## The density of crystals of space group I4/mmm: a search for a target value

Calculations with PET-MAD-S 1.6 in UPET 0.3.1 are used to identify which of 12 crystals of space group I4/mmm reaches a density of 7.27 g/cm³, within 0.40 g/cm³, by taking the candidates one at a time. For each candidate, the mean atomic mass is known in advance, as shown in the following table.

```
candidate   mean atomic mass (u)
Pb5Te3S2                     148
La2Sb                        133
Ta2Mo5                       120
Zr2HfTi2N5                    53
Tl2BC2                        89
Lu2ZnO4                       68
Zr2HfTiN4                     58
Ba3Zr2Te7                    124
Li4AgCl5                      31
Au                           197
YNi2P2                        54
LiAl3                         22
```

Earlier results for crystals of space group I4/mmm show that those with a higher mean atomic mass mostly have a higher density as well. This trend guides the choice of which candidate to try next. For the first candidate, Zr2HfTiN4, the density is found to be 8.41 g/cm³. That result is too high, so a crystal with a lower mean atomic mass comes next: Zr2HfTi2N5, whose mean atomic mass is 53 u. It gives 7.84 g/cm³. Being above the target, the result points toward a lower mean atomic mass, so we calculate Li4AgCl5 (31 u) and find 2.84 g/cm³. The results gathered so far, read alongside the rule that steered the search, point to a mean atomic mass somewhere between 31 u and 53 u for the crystal we are looking for. None of the remaining candidates lies in that range, so the search stops here. Of all the crystals computed, Zr2HfTi2N5 came nearest, at 7.84 g/cm³.